# Searching crystals that contain oxygen for a target density

This search covers 8 crystals that contain oxygen. The goal is a density of 3.83 g/cm³ within 0.07 g/cm³, and candidates are calculated one after another using r2SCAN in VASP 6.6.1.

Each candidate's mean atomic mass is known beforehand and appears in the table below.

```json
[
  {"candidate": "HfTiRu2O8", "structure": "P2/m", "mean atomic mass (u)": 46.4},
  {"candidate": "TiGeN2O", "structure": "Cm", "mean atomic mass (u)": 32.9},
  {"candidate": "Zn2GePb2O8", "structure": "C2/m", "mean atomic mass (u)": 57.4},
  {"candidate": "NaNbO2", "structure": "P6_3/mmc", "mean atomic mass (u)": 37.0},
  {"candidate": "NaLiSc2Hf4O12", "structure": "Pm", "mean atomic mass (u)": 51.3},
  {"candidate": "Hf2GeSnO8", "structure": "Pmmn", "mean atomic mass (u)": 56.4},
  {"candidate": "HfSi2SnO8", "structure": "Cm", "mean atomic mass (u)": 40.1},
  {"candidate": "KTl2AsO4", "structure": "I-42m", "mean atomic mass (u)": 73.3}
]
```

Earlier results for crystals that contain oxygen show that those with a higher mean atomic mass mostly have a higher density. We use this to guide the choice of the next candidate. Run 1: HfTiRu2O8, giving 6.97 g/cm³. That is above the target, so the next candidate should have a lower mean atomic mass: TiGeN2O, whose mean atomic mass is 32.9 u. It gives 3.85 g/cm³. This is close enough to the target, and the search among the candidates ends here after two runs.